## Formation energy target across crystals that contain vanadium

This search looks for a crystal among 10 crystals that contain vanadium whose formation energy comes to -0.438 eV/atom, to within 0.060 eV/atom. Each is calculated in turn with PBEsol in the unnamed code. For each candidate, mean nearest-neighbour distance is already known from earlier calculations:

| candidate | structure | mean nearest-neighbour distance (Å) |
|---|---|---|
| V2BiSbO8 | P422 | 1.8484 |
| V2NiO6 | P-1 | 1.7266 |
| TaNbVN3 | Amm2 | 2.1439 |
| VNF | Cmmm | 1.9166 |
| Ti2Ta3V2C7 | R-3m | 2.1456 |
| VW3O8 | Cm | 1.9040 |
| ZrTi2VN4 | P4/mmm | 2.0507 |
| NbVMo | I4mm | 2.6666 |
| VGeN2F2 | Pm | 1.9106 |
| TiTaV2Ge2 | P4mm | 2.5587 |

The choice follows a trend seen before in crystals that contain vanadium. A larger mean nearest-neighbour distance there mostly means a higher formation energy.

TaNbVN3 is run first and gives -1.291 eV/atom.

This lies below the target. A crystal with a larger mean nearest-neighbour distance is tried next: TiTaV2Ge2, at 2.5587 Å. The result is -0.540 eV/atom.

A straight line through the last two results puts the target at a mean nearest-neighbour distance of about 2.6150 Å. Closest remaining: NbVMo (2.6666 Å), giving -0.067 eV/atom.

After three runs, the search stops here. The trend in the results and the search rule place the wanted mean nearest-neighbour distance between 2.5587 Å and 2.6666 Å, and no untried crystal has a value there. The nearest was TiTaV2Ge2's, at -0.540 eV/atom.